For Zn4HgTe2Se3 (R3m), the share of Se replaced by S is varied until the lattice parameter a is within 0.01 Å of 4.10 Å. The runs use PET-OMAD-S in UPET 0.3.1. Only the following settings can be computed: 0, 33.3, 66.7, 83.3 and 100 %.

The first run, at 100 %, gives 4.01 Å. Starting from an extreme setting gave a value that is too low. That leaves settings on one side only, and the next run, with 83.3 %, gives 4.03 Å. From a straight line through the two latest points, the target lies at about 25 %. At 33.3 %, the nearest setting, the result is 4.10 Å. This is within the tolerance, and the search ends here.